### Finding the biaxial strain in the (010) plane that gives AlGaIn2As4 (Pm) the wanted volume per atom

We want to find the biaxial strain in the (010) plane at which AlGaIn2As4 (Pm) has a volume per atom of 27.059 Å³, within 0.040 Å³. The runs are done with PBE in VASP 6.6.1. Keep in mind that calculations are available only at 0, +0.75, +1.5 and +2.25 %, so the answer has to be one of these settings.

We start at 0 % and obtain 26.482 Å³. So far the result is too low. Recall that stretching a crystal usually gives it more volume. Following that, we try +0.75 % next and obtain 26.753 Å³. Fitting a straight line to the last two results suggests +1.60 %. Rounding to the nearest available setting, we run +1.5 % and get 27.034 Å³. The target is met within the tolerance, and the search is complete.